### Data for crystals of space group P1: locating a given volume per atom

Among 14 crystals of space group P1, one with a volume per atom of 19.99 Å³ is wanted, to within 0.90 Å³. The volume per atom is obtained for each candidate in turn with PBE, using VASP 6.6.1. Known values of mean atomic mass for the candidates are as follows.

| candidate | mean atomic mass (u) |
|---|---|
| GaHgS | 100.79 |
| Si3Bi2TeSe2 | 98.47 |
| Al5GaAs6 | 54.51 |
| Ga | 69.72 |
| Bi | 208.98 |
| LiBe2 | 8.32 |
| Mg2CdSe3 | 66.32 |
| Sn2PbS3 | 90.13 |
| Zr3SnO8 | 43.36 |
| TiTaAlWC4 | 60.96 |
| NbTe | 110.25 |
| InSe | 96.90 |
| Zn4Al3Si9 | 37.20 |
| Be3TeSe2 | 52.10 |

In earlier results for crystals of space group P1, a larger volume per atom was mostly found where the mean atomic mass was higher. This relation, limited to crystals of space group P1, is used to select candidates. For GaHgS, the first candidate, the volume per atom comes out at 24.73 Å³. This is too high, so the next candidate has a lower mean atomic mass: Ga, with 69.72 u. It gives 20.34 Å³. The search therefore ends here, after two runs, with this crystal as the answer.